Among 11 crystals that contain molybdenum, the one with an effective hole mass of 1.04 mₑ, within 0.02 mₑ, was sought. The effective hole mass was calculated for one candidate at a time at the PBE+D3(BJ) level with VASP. The band gap of each candidate, as known from earlier calculations, is listed in the following table.

| candidate | structure | band gap (eV) |
|---|---|---|
| WMoTeSe2S | Pm | 0.7 |
| Mo2TeSe3 | Pmm2 | 0.7 |
| Mo4Te3S5 | Cm | 0.5 |
| Mo4Se7S | Cm | 0.7 |
| W3MoS2O6 | Cm | 0.8 |
| MoTeSe | R3m | 0.6 |
| Mo3Te2Se3S | Cm | 0.7 |
| WMo2Se4S2 | Cm | 0.8 |
| WMoS4 | Cm | 0.8 |
| Mo2TeSeS2 | Cm | 0.5 |
| Mo2TeSe3 | Cm | 0.7 |

The choice of the next candidate was based on earlier results for crystals that contain molybdenum, according to which a larger band gap is mostly accompanied by a smaller effective hole mass.

A value of 0.67 mₑ was obtained for the first candidate, WMoS4. The value being below the target, the next candidate was MoTeSe, which has a smaller band gap (0.6 eV). It gave 1.05 mₑ. Agreement within the tolerance was thereby obtained, and the search among the crystals was ended after two runs.